Searching crystals that contain magnesium for a chosen shear modulus

The task is to find a crystal with a shear modulus of 56.83 GPa, within 2.00 GPa. There are 13 crystals that contain magnesium to choose from. We calculate them one by one with PET-OMat-S in UPET 0.3.1.

For each candidate, earlier calculations provide the volume per atom. The following table collects them.

| candidate | volume per atom (Å³) |
|---|---|
| KMgAs (P6_3mc) | 33.592 |
| MgZnCd2S4 (Cm) | 23.843 |
| Mg2ZrSnS6 (R3) | 21.587 |
| MgAg2 (cubic Laves) | 19.880 |
| MgCdCo4O8 (F-43m) | 10.223 |
| MgSc2V2Cd (Cmmm) | 19.774 |
| Mg6SnAs (Amm2) | 22.505 |
| Mg5Hg (P2/m) | 22.251 |
| MgCuSb (half-Heusler) | 20.182 |
| MgHf11Si8 (P4/m) | 18.039 |
| MgAg2HgAs2S6 (P1) | 23.149 |
| Mg3ZnCd2Te6 (Cm) | 34.230 |
| MgCoO2 (Pmn2_1) | 12.261 |

For crystals that contain magnesium, earlier results link volume per atom and shear modulus. Where the volume per atom is larger, the shear modulus is mostly lower. This helps us pick candidates.

1. We start with Mg5Hg. The result is 15.44 GPa.
2. This is too low. So we pick a crystal with a smaller volume per atom: MgCoO2, with 12.261 Å³. It gives 36.63 GPa.
3. The value is below the target. Next comes MgCdCo4O8, whose volume per atom is smaller at 10.223 Å³. The result is 57.97 GPa.

So this is the crystal we were looking for.